For Sn3Se4S2 (single layer), we seek the share of Se replaced by O at which the electron affinity equals 5.040 eV within 0.030 eV, using HSE03 calculations in VASP. The crystal structures had been relaxed with PBEsol before these calculations. For reference, the available settings are 0, 25, 50 and 100 %, and no others.

Starting at 100 %, the calculation gives 4.372 eV. Since the first run already used the outermost setting and fell short, only one side of the range is left to try. With 25 %, the value comes out at 4.784 eV. The last step went the right way but not far enough, so the next run is at 0 %, further on. It gives 5.053 eV. With this, the target of 5.040 eV is reached within the tolerance, and no further runs are needed.